Which of 8 crystals of space group P3m1 has a band gap of 4.943 eV, within 0.200 eV? We answer this by calculating one candidate at a time with B3LYP in PySCF. Before these calculations, all structures were relaxed with PBE.

We already know the mean atomic mass of all candidates, as listed here.

```
candidate  mean atomic mass (u)
Cd2AsCl                    83.8
Ga2AsP                     61.3
HgSiAsN                    79.4
HgGeAsN                    90.5
Zn3SeS2                    56.5
GaAlN2                     31.2
HgSnAsN                   102.1
ScAlN2                     25.0
```

Earlier results for crystals of space group P3m1 show that those with a higher mean atomic mass mostly have a smaller band gap. This guides the choice of the next candidate.

We start with Ga2AsP and obtain a band gap of 1.717 eV. The value falls short of the target. A candidate with a lower mean atomic mass is ScAlN2 (25.0 u), and its result is 4.808 eV. Hence this crystal is the one we set out to find, and the search ends.